Finding the uniaxial strain along z that gives SrTiO3 (cubic perovskite) a chosen energy above the undeformed crystal

The aim here is an energy above the undeformed crystal of 3.8 meV/atom for SrTiO3 (cubic perovskite), to within 0.5 meV/atom, by adjusting the uniaxial strain along z. Each trial is a calculation with PBEsol in the unnamed plane-wave code. The calculations can only be carried out at a fixed set of settings, namely +0.6, +1.8, +2.4 and +3 %.

The search opens at +2.4 %, with a result of 6.8 meV/atom. It is known that the energy rises as the crystal is deformed further. Because the result obtained so far is too high, the next run uses +1.8 %, and it yields 3.9 meV/atom. The target of 3.8 meV/atom has now been reached closely enough, and the search finishes after two runs.